**Which pressure gives Mg (hcp) the wanted volume per atom**

Question: which pressure brings the volume per atom of Mg (hcp) to 21.656 Å³, within 0.200 Å³? Method: r2SCAN in GPAW. No setting other than 0, 2, 4 and 8 GPa is open for a run.

At 4 GPa, the first result is 20.759 Å³. The value so far is too low. It is known that pressure lowers the volume per atom. The next setting is therefore 0 GPa. It gives 22.604 Å³.

A straight line through the last two runs reaches the target at about 2.1 GPa. The nearest available setting is 2 GPa. It gives 21.589 Å³. The result meets the target within the tolerance. No further runs are needed.